## Search among crystals of space group P-43m that contain arsenic for a given minimum direct gap

Sought among 8 crystals of space group P-43m that contain arsenic: a minimum direct gap of 1.60 eV, within 0.05 eV. Candidates are calculated one at a time with HSE06 in VASP. Structures were relaxed beforehand with PBE. Already known mean atomic mass per candidate:

```
candidate,mean atomic mass (u)
GaAl3As4,56.3
AlIn3As4,83.9
Al4AsP3,34.5
Li4ZnCd3As4,60.8
Al4Sb3As,68.5
Al4As3P,45.5
Al3InAs4,61.9
Al4SbAs3,56.8
```

For crystals of space group P-43m that contain arsenic, earlier results link a higher mean atomic mass mostly to a smaller minimum direct gap. The choice of candidates follows this. GaAl3As4 first. Its minimum direct gap comes out as 1.98 eV. The result is too high, which points to a higher mean atomic mass. The next candidate is therefore Al4Sb3As, with a mean atomic mass of 68.5 u, and it gives 1.57 eV. Close enough to 1.60 eV, so this is the crystal sought.